This search determined the share of S replaced by Te at which the density of Li2S (antifluorite) equalled 2.2 g/cm³ within 0.1 g/cm³, using PBEsol in SIESTA 5.4.2. Only the settings 0, 25, 75 and 100 % were open to calculation.

At 100 %, the starting point, the result was 3.4 g/cm³. The value from the first run was too high, and that run had already used a setting at the limit of the range. This left settings on one side only. The run with 75 % gave 3.1 g/cm³. The result had moved toward the target without reaching it, so 25 %, further in the same direction, was tried next and gave 2.2 g/cm³. The target of 2.2 g/cm³ was thereby met within the tolerance, and the search ended after three runs.